Finding the share of Ti replaced by Hf that gives ZrTi3O8 (Pm) the lattice parameter b we want

I searched for the share of Ti replaced by Hf at which the lattice parameter b of ZrTi3O8 (Pm) is 3.94 Å, give or take 0.01 Å, using LDA in VASP. The setup allows runs at 0, 33.3, 66.7 and 100 %, but not at any other setting.

First I tried 66.7 % and got 3.91 Å.
Too low, but with only one run I couldn't tell which way to move. A second run at 0 % gave 3.75 Å.
That went the wrong way, so I tried 100 %, on the other side. It gave 3.95 Å.
Since that falls inside the tolerance, no further runs were needed. In total it took three runs.